### Selecting among crystals that contain samarium by volume per atom

The aim is to find which of 16 crystals that contain samarium has a volume per atom of 17.5 Å³, to within 0.4 Å³. The volume per atom is calculated with PBE in VASP, one candidate at a time. The table below gives the known mean atomic mass of each candidate.

| candidate | structure | mean atomic mass (u) |
|---|---|---|
| Sm2Co18Si4C3 | C2/m | 55.9 |
| PrSmCo17 | R3m | 68.1 |
| SmFeRe3Ge2 | Pnnm | 130.0 |
| SmCo10Mo2 | Immm | 71.7 |
| SmGa4Co | Cmcm | 81.4 |
| SmCrGe3 | P6_3/mmc | 84.0 |
| SmMnS2Br | Pnma | 69.9 |
| Sm2Zn3Fe3Si3 | Amm2 | 68.1 |
| Sm4Fe5Ni3 | P6_3/mmc | 88.1 |
| Sm2Ga8Co | P4/mmm | 83.4 |
| Sm2Fe2MoGe4 | P2_1/c | 88.8 |
| Sm2Mn2Ni15 | R-3m | 67.9 |
| SmCo12B6 | R-3m | 48.5 |
| Sm4Al3Co4Sn | P6_3mc | 86.4 |
| SmFe10Re2 | Immm | 83.2 |
| SmCo4Sb6 | I-42m | 101.5 |

In earlier results for crystals that contain samarium, a larger volume per atom was mostly found where the mean atomic mass was higher. This relation, limited to crystals that contain samarium, is used to select candidates. The first candidate is Sm4Al3Co4Sn, with a volume per atom of 19.7 Å³. Since the result exceeds the target, SmCo10Mo2 is chosen next for its lower mean atomic mass of 71.7 u. Its value is 12.9 Å³. Joining the last two results by a straight line gives a mean atomic mass of about 81.6 u for the target. SmGa4Co, with 81.4 u, is the closest of those remaining and gives 17.6 Å³. This crystal matches the target within the tolerance and is the one sought.